The target is a volume per atom of 12.30 Å³ for Zr5HfCN5 (P3m1), within 0.01 Å³. We calculate with PET-OMat-S in UPET to locate the strain along [1-100] under uniaxial stress that gives it. Runs are available at -1.5, 0, +1.5 and +3 % and at no other setting.

A first calculation at 0 % gives 12.22 Å³.

It is known that stretching a crystal usually gives it more volume. As the present result is too low, the search continues with +3 % and finds 12.39 Å³.

From the last two runs, a linear estimate puts the target at about +1.4 %. The run at +1.5 %, the nearest available setting, returns 12.30 Å³.

That meets the target of 12.30 Å³ within the tolerance, and the search stops after three runs.